# Search for a target formation energy among crystals of space group Pmmm

Calculations with SevenNet-l3i5 in SevenNet are used to identify, among 8 crystals of space group Pmmm, a crystal with a formation energy of -2.196 eV/atom, within 0.090 eV/atom. Candidates are taken one at a time.

The table below lists each candidate together with its mean atomic mass, which is already known.

```
candidate	mean atomic mass (u)
FeCoPd2	81.90
FeCoPt2	126.23
BaSrHfTiO6	54.73
Nb2CN	52.96
NiPdPt2	138.82
FeCoNi2	58.04
CrFeNi2	56.31
HfSiGeSnO8	43.83
```

Earlier results for crystals of space group Pmmm show that a higher mean atomic mass mostly goes with a higher formation energy. This tendency guided the choice of candidates.

The first calculation, for FeCoNi2, yields a formation energy of -0.077 eV/atom. To lower the result, a candidate with a lower mean atomic mass is selected: HfSiGeSnO8 (43.83 u), giving -2.167 eV/atom. This crystal is therefore the one sought.